This section determines the strain along [001] under uniaxial stress at which GaSb (zinc blende) has a volume per atom of 30.337 Å³, to within 0.020 Å³, using PBE calculations in CP2K 2026.2. Only a fixed set of settings could be run, namely -1.6, -0.8, 0, +0.8 and +1.6 %.

My first calculation was made at 0 % and gave 30.293 Å³.
It is known that stretching a crystal usually gives it more volume. Because the current value was too low, this pointed to +0.8 % as the next setting, and the run there gave 30.388 Å³.
This search found no suitable setting. For the neighbouring settings 0 % and +0.8 %, the results lie on either side of 30.337 Å³, each outside the tolerance. I take 0 %, at 30.293 Å³, as the closest, and linear interpolation suggests about +0.37 %.